We have 9 crystals of three elements. We want one with a volume per atom of 13.66 Å³, give or take 0.50 Å³. Each candidate is calculated separately with PET-OMat-S in UPET. Each candidate has a known mean atomic mass. The following table lists them.

| candidate | structure | mean atomic mass (u) |
|---|---|---|
| Sc2BN3 | C2/m | 23.8 |
| AlGaNi6 | P4/mmm | 56.1 |
| Ag4AuBi | C2 | 139.6 |
| Ag2AuSn | P3m1 | 132.9 |
| Mn6SnBi | P-6m2 | 82.2 |
| HfTiSe4 | P-4m2 | 90.4 |
| ZnSnN2 | Pm | 53.0 |
| SiGe5N8 | F-43m | 35.9 |
| Al2GaAs3 | Cmcm | 58.1 |

The mean atomic mass is a good guide here. For crystals of three elements, earlier results show that a higher mean atomic mass mostly means a larger volume per atom. We choose candidates with this in mind.

First we calculate Ag2AuSn. The result is 20.05 Å³.

The target is lower than this. We move to a crystal with a lower mean atomic mass. That is Mn6SnBi, at 82.2 u. The result is 13.83 Å³.

Mn6SnBi is the answer. It gives 13.83 Å³, which meets the target of 13.66 Å³. This took two runs.